For Si2GeSn2 (Imm2), which strain along [100] under uniaxial stress gives a density of 4.86 g/cm³, to within 0.01 g/cm³? Calculations with LDA, run in CP2K 2026.2, will tell us. Calculations are possible at -1.2, 0, +1.2 and +2.4 %, but not at any setting in between.

Starting at 0 %, we obtain 4.89 g/cm³. The current value is too high, and stretching a crystal usually lowers its density. This points towards +1.2 %, where the result is 4.86 g/cm³. That is within the tolerance, so the search finishes after two runs.